## Which of the crystals of two elements has the wanted maximum zone-centre phonon frequency without LO shift: work so far

The question is which of 10 crystals of two elements has a maximum zone-centre phonon frequency without LO shift of 190.7 cm⁻¹, within 20.0 cm⁻¹. We calculate the maximum zone-centre phonon frequency without LO shift with optB86b-vdW in VASP, one candidate at a time.

The table below lists the volume per atom of each candidate, taken from earlier calculations.

```
candidate             volume per atom (Å³)
NbAs (I4_1md)                       17.666
AlAs (zinc blende)                  23.259
CO2 (Cmce)                          14.067
InAs (zinc blende)                  28.987
ZrN (rock salt)                     11.994
GaGe (zinc blende)                  23.638
BAs (zinc blende)                   13.902
GaAs (zinc blende)                  23.219
PtTe2 (CdI2 type)                   25.055
Pt2Si (antifluorite)                15.595
```

A useful guide comes from earlier results for crystals of two elements: where the volume per atom is larger, the maximum zone-centre phonon frequency without LO shift is mostly lower. A first run for ZrN yields 494.8 cm⁻¹. That is too high, so the next candidate should have a larger volume per atom. We chose CO2, whose volume per atom is 14.067 Å³, and it gives 2348.2 cm⁻¹. Against the rule of thumb, CO2 takes us further from the target. Clearly the volume per atom is not the only factor. Since the value is too high, we picked InAs, which has a larger volume per atom of 28.987 Å³. The result is 204.0 cm⁻¹. That matches the target of 190.7 cm⁻¹ within the tolerance, and the search ends after three runs.